Here we're looking for the biaxial strain in the plane normal to [001] that gives Be2C (Fm-3m) a shortest interatomic distance of 1.849 Å, within 0.002 Å. The calculations are done with PBEsol in the unnamed plane-wave code. Keep in mind that the choices are -3, -2.5, -2, -1.5, -1, -0.5, 0, +0.5, +1.5, +2.5 and +3 %. We can't do a run at any other setting.

Starting at +1.5 %, we get 1.885 Å.

So far the result is too high. The physics helps here: stretching a crystal usually moves its atoms apart. Following that, we pick −1.5 %, which comes out at 1.849 Å.

This result meets the target within the tolerance, and with two runs made, we're finished.